Finding the thickness of a film with (111) faces that gives SrF2 (fluorite) the wanted mean nearest-neighbour distance

The question here is which thickness of a film with (111) faces gives SrF2 (fluorite) a mean nearest-neighbour distance of 2.5151 Å, within 0.0008 Å, and we settled it with PW91 calculations in SIESTA. The available runs are restricted to 6.6, 10, 13.3 and 16.6 Å, and intermediate settings were not computed.

Starting at 10 Å, we obtain 2.5131 Å. This is too low, and since one run does not show which way to go, we made a second run at 13.3 Å, which gives 2.5151 Å. This lies within the tolerance around the target of 2.5151 Å, so the search ends after two runs.